Calculations with PBEsol in GPAW are used to determine the pressure at which InN (rock salt) attains a density of 8.847 g/cm³, to within 0.030 g/cm³. The calculations, however, can be carried out only at the settings 0, 3, 6 and 12 GPa, and the answer must therefore be sought among these values.

The search opens with a run at 12 GPa, which gives 9.070 g/cm³.

It is known that pressure raises the density. With the current value too high, this fixes the side on which the search must continue, and the run with 3 GPa returned 8.699 g/cm³.

On a linear estimate based on the last two runs the target lies at roughly 6.6 GPa. Of the settings available, 6 GPa comes closest, and there the result is 8.829 g/cm³.

This lies within the tolerance, and the search ends here.

For reference, the table below lists every run discussed so far, arranged in the sequence in which each was made.

```
pressure (GPa)  density (g/cm³)
12                        9.070
3                         8.699
6                         8.829
```